Finding the pressure at which MgZnO2 (P-6m2) has the wanted mean nearest-neighbour distance

For MgZnO2 (P-6m2), the task is to tune the pressure until the mean nearest-neighbour distance is 2.0000 Å, within 0.0010 Å. Each setting is calculated with PBEsol in VASP. The setup allows runs at 0, 1.5, 3 and 4.5 GPa only, and nothing in between.

At 0 GPa, the starting point, the result is 2.0063 Å.
Our current value was too high. Physics helps here: pressure usually brings the atoms closer together. That fixes the side of the next setting, 3 GPa, and the run there gave 1.9933 Å.
Taking a straight line through the last two runs, we expect the target near 1.5 GPa. The run at 1.5 GPa, the nearest setting available, gives 1.9997 Å.
That result falls inside the tolerance, and the search ends after three runs.